Among 13 crystals that contain carbon, we looked for one with a mean nearest-neighbour distance of 1.8898 Å, within 0.0200 Å. The mean nearest-neighbour distance was calculated with PBEsol in the unnamed plane-wave code, candidate by candidate.

We already had the mean atomic mass of all candidates. Here it is.

```
candidate	mean atomic mass (u)
Ta3VC4 (Cmmm)	80.23
GeSn2C5 (P3m1)	46.26
TaNb3C4 (R-3m)	63.46
Ga4C3 (R-3m)	44.99
Ti6C5 (C2/m)	31.57
TaNb2CN2 (P-6m2)	67.80
Na5LiC6 (Imm2)	16.16
NbMo2CN2 (I4mm)	54.14
Hf2PC (P-3m1)	99.99
ZrTaC2 (P4/nmm)	74.05
K4HfCS6 (Imm2)	44.94
TiTa3C4 (P4/mmm)	79.85
Mo4C3 (Cmmm)	59.98
```

The choice followed earlier results for crystals that contain carbon. In these, the mean nearest-neighbour distance was mostly larger where the mean atomic mass was higher.

1. The first candidate was Ti6C5. Its mean nearest-neighbour distance came out as 2.0722 Å.
2. Above the target. A crystal with a lower mean atomic mass was needed. We took Na5LiC6 (16.16 u), which gave 1.8933 Å.

That result lay within the tolerance. This was the crystal looked for, found after two runs.